Setting the lattice parameter c of GaInP2 (Cm) by share of In replaced by Al

This memo tracks a search on GaInP2 (Cm). The share of In replaced by Al is varied until the lattice parameter c is 11.2987 Å within 0.0200 Å. All runs use r2SCAN in the unnamed code. The calculations cover 0, 33.3, 66.7 and 100 %. No other settings are available.

The first run is at 100 %. It gives 10.9949 Å.

Run one was made at an extreme setting and came out too low. That leaves settings on one side only. 33.3 % is next, with a result of 11.2994 Å. The target was 11.2987 Å. This result is within the tolerance, so the search stops.